Goal: which of 12 crystals of space group I4mm has a volume per atom of 15.04 Å³, within 0.30 Å³? Volume per atom calculated one candidate at a time, with PBE+U in VASP 6.6.1.

Candidates and their mean atomic mass, known in advance:

```
candidate     mean atomic mass (u)
Sr3VGaO7                        41
Sr5VCr2O10                      42
Na6MnO5                         23
K2V4MnO13                       27
Ba2Sc2NiO6                      47
KBa2V2O7                        44
Gd2Ga6Au2Si3                    93
VTl6O5                         113
Sr3VFeO7                        40
Ba3VFeO7                        53
Gd2Al6Au2Si3                    73
K2V5O13                         27
```

Earlier results on crystals of space group I4mm: mean atomic mass and volume per atom mostly rise together. A higher mean atomic mass usually means a larger volume per atom. This guides which candidate to try. Gd2Ga6Au2Si3 first. Result: 19.52 Å³. Over target, so lower mean atomic mass next. Candidate Gd2Al6Au2Si3, mean atomic mass 73 u. Result: 18.80 Å³. The value is too high. With a lower mean atomic mass of 47 u, Ba2Sc2NiO6 is next and gives 15.75 Å³. From the last two results, a straight line points to a mean atomic mass of about 41 u. Ran Sr3VGaO7 (41 u): 13.18 Å³. Linear estimate: mean atomic mass near 45 u. Nearest remaining candidate is KBa2V2O7, at 44 u. Got 14.11 Å³. Result: none. Wanted a crystal with a mean atomic mass between 44 u and 47 u. This follows from the results so far and the rule that guided the search. No remaining candidate has a value there. Ba2Sc2NiO6 was nearest, at 15.75 Å³.